## The ionisation energy of films with (110) faces: a screening for a specified value

Calculations with PBE+D3 in SIESTA are used to find which of 9 films with (110) faces has an ionisation energy of 3.8 eV to within 0.1 eV, treating one candidate at a time. The geometries were not optimized with the present method. They had been relaxed with PBEsol in advance.

Values of the band gap from earlier calculations are available for all candidates and are collected below.

```
candidate,crystal structure,film,band gap (eV)
Ag3IBr2(110),I4/mmm,5.8 Å,1.71
NaAgO(110),I4/mmm,19.9 Å,1.44
Rb2Se3(110),Cmc2_1,6.2 Å,1.43
MgZnO2(110),P4/mmm,8.5 Å,1.53
ZnSnSb2(110),I-42d,4.4 Å,0.58
SiO2(110),rutile,8.9 Å,3.36
MgO(110),rock salt,11.9 Å,2.19
AlAs(110),zinc blende,10.0 Å,0.77
LuPO4(110),I4_1/amd,7.2 Å,4.56
```

The choice of the next candidate is guided by earlier results for films with (110) faces, in which a larger band gap is mostly accompanied by a higher ionisation energy. Beginning with Rb2Se3(110), the calculation yields an ionisation energy of 3.6 eV. This is below the target, so a crystal with a larger band gap is taken next. The choice is MgZnO2(110), whose band gap is 1.53 eV, and it gives 4.5 eV. Because the result lies above the target, the choice falls on a crystal with a smaller band gap, namely NaAgO(110) (1.44 eV). The calculated value is 3.8 eV. This satisfies the tolerance, so the crystal is the one sought. The search required three runs in total.